# Adjusting the strain along [001] under uniaxial stress to set the density of BaNiS2 (P4/nmm)

We want to find the strain along [001] under uniaxial stress at which BaNiS2 (P4/nmm) has a density of 4.99 g/cm³, give or take 0.01 g/cm³. The runs use PBE in VASP. For this question the available settings are -1, 0, +1 and +2 %. Intermediate values cannot be run.

At 0 %, the first calculation gives 4.95 g/cm³.

The result so far is too low, and stretching a crystal usually lowers its density. On that basis the search continues with -1 %, which returns 4.99 g/cm³. That is close enough to the target of 4.99 g/cm³, and the search stops after two runs.